We want to know at which strain along [111] under uniaxial stress the transverse strain of BeS (zinc blende) comes to -0.222 %, give or take 0.050 %. The calculations were done with PET-OMAD-S in UPET 0.3.1. Keep in mind that we can run it at -3, -1.5, +1.5 and +3 %, and at no other setting.

The first run, at -3 %, gave 0.538 %. The value so far is too high. Since a crystal that is stretched in one direction usually shrinks across it, the next setting belongs on the side that corrects this, so I tried -1.5 %, which gives 0.257 %.

Going by a straight line through the last two points, the target should be reached near +1.1 %. The nearest available setting, +1.5 %, gave -0.247 %. With -0.247 % at +1.5 %, the target is met. In all, this took three runs.